To find a crystal with a formation energy of -3.0881 eV/atom (tolerance 0.1000 eV/atom) among 14 crystals that contain strontium, we calculated candidates individually with PW91 in SIESTA. As a starting point, the following table gives the volume per atom of each candidate from earlier calculations.

| candidate | structure | volume per atom (Å³) |
|---|---|---|
| SrTi2PbO6 | P4/mmm | 12.4 |
| SrHgPI | Pmm2 | 34.5 |
| SrSi2Pb2 | P-3m1 | 29.7 |
| Sr2TiNbS6 | P4/mmm | 22.5 |
| BaSrZr2O6 | Fm-3m | 14.8 |
| SrCaScVO6 | I-4 | 12.1 |
| Sr2LaTaO6 | P4/mmm | 16.5 |
| BaSrHf2O6 | Imm2 | 14.5 |
| Cs2SrSiO4 | P-3m1 | 18.0 |
| Sr4GeTe4Se | R3m | 34.4 |
| Sr2Cd5Pd5 | P-6m2 | 21.6 |
| SrCd2Si2 | P-3m1 | 25.8 |
| SrTi2PbO6 | Fm-3m | 12.3 |
| SrHf2PbO6 | P4/mmm | 14.3 |

For crystals that contain strontium, earlier results indicate that the formation energy is mostly higher where the volume per atom is larger. This served as a guide in the search.

For SrCd2Si2, the first candidate, the calculated formation energy is -0.0522 eV/atom. Next, SrCaScVO6 was chosen for its smaller volume per atom of 12.1 Å³, since the previous value was too high. It yields -3.1411 eV/atom. Since its value matches the target of -3.0881 eV/atom within the tolerance, this crystal is the one that was looked for.